### The strain along [001] under uniaxial stress at which Zr2HfTiO8 (P-42m) attains a chosen transverse strain

The aim here is to find the strain along [001] under uniaxial stress at which Zr2HfTiO8 (P-42m) has a transverse strain of 0.41 % to within 0.04 %. We address this with PBEsol in VASP 6.6.1. Runs are available at -1.5, -0.75, +0.75 and +1.5 % and at no other settings.

The first run, at -0.75 %, gives 0.22 %.

The value so far is too low. Since a crystal that is stretched in one direction usually shrinks across it, the next run moved to -1.5 %, which gave 0.43 %.

That result lies within the tolerance, and no further runs were needed. The search took two runs in total.

For exactly 0.41 %, interpolating between the runs gives a setting of about -1.429 %.